Comparing crystals that contain silicon against a target minimum direct gap

Calculations with AM05, run in SIESTA, are made one candidate at a time to find which of 11 crystals that contain silicon reaches a minimum direct gap of 3.62 eV, within 0.20 eV. The crystal structures had been relaxed with PBEsol before these calculations.

Each candidate is listed here with its mean atomic mass, which needs no new calculation.

| candidate | structure | mean atomic mass (u) |
|---|---|---|
| Cd2SiSnO6 | R3 | 46.8 |
| Si2CO6 | C222 | 18.2 |
| Si3Ge5 | Pm | 55.9 |
| Si3Pb3N8 | R3 | 58.4 |
| SiSn | R3m | 73.4 |
| MgSiN2 | Pna2_1 | 20.1 |
| Si3Ge2 | C2/m | 45.9 |
| SiSnSe4 | C2 | 77.1 |
| Si2CO6 | C2 | 18.2 |
| ZrHfSi2O8 | C222 | 37.8 |
| SiO2 | P4_32_12 | 20.0 |

For crystals that contain silicon, earlier results suggest that the mean atomic mass and the minimum direct gap tend to move in opposite directions. Candidates with a higher mean atomic mass are therefore expected to have a smaller minimum direct gap.

We start with SiSnSe4, which gives 0.93 eV. Too low. A lower mean atomic mass should help, so Si3Ge5 (55.9 u) comes next and yields 0.41 eV. Contrary to the rule of thumb, Si3Ge5 took the value further from the target. The mean atomic mass is clearly not all that counts, and the search continues. Since the value is too low, we turn to SiO2, with a lower mean atomic mass of 20.0 u. The result is 5.75 eV. A linear estimate based on the last two results points to a mean atomic mass of about 34.3 u, and ZrHfSi2O8, the nearest remaining candidate at 37.8 u, yields 3.50 eV. With this result, the search has found its crystal after four runs.